This search aims to find the biaxial strain in the (0001) plane at which Al2AsP (R3m) attains a density of 3.03 g/cm³, to within 0.01 g/cm³, using PET-OMat-S+D3(BJ) calculations in UPET. Because the runs could be performed only at -2.4, -1.2, 0, +1.2 and +2.4 %, the search for the wanted value is restricted to these settings.

At 0 %, the initial run gives 3.09 g/cm³. The value so far was too high. Because stretching a crystal usually lowers its density, the next run used +1.2 %, which gave 3.04 g/cm³. That is close enough to the target of 3.03 g/cm³, and the search is complete after two runs.